For ZrHf2CN2 (C2), we want a density of 11.20 g/cm³ (within 0.03 g/cm³) and ask which biaxial strain in the (001) plane gives it. Calculations with SevenNet-0 in SevenNet were used to find out. Our choice was restricted to the settings we could actually run, which were -2.4, -1.2, 0, +1.2 and +2.4 %.

We started at 0 % and got 11.07 g/cm³. So far the value is too low. We know that stretching a crystal usually lowers its density, so the next step was −2.4 %, which gave 11.36 g/cm³.

From a straight line through the last two runs we expect the target at about −1.1 %. The nearest setting is −1.2 %, giving 11.21 g/cm³. That lies within the tolerance of the target, so no more runs are needed.

The table below lists all the runs described above, in the order in which they were made.

```json
[
  {"strain (%)": 0, "density (g/cm³)": 11.07},
  {"strain (%)": -2.4, "density (g/cm³)": 11.36},
  {"strain (%)": -1.2, "density (g/cm³)": 11.21}
]
```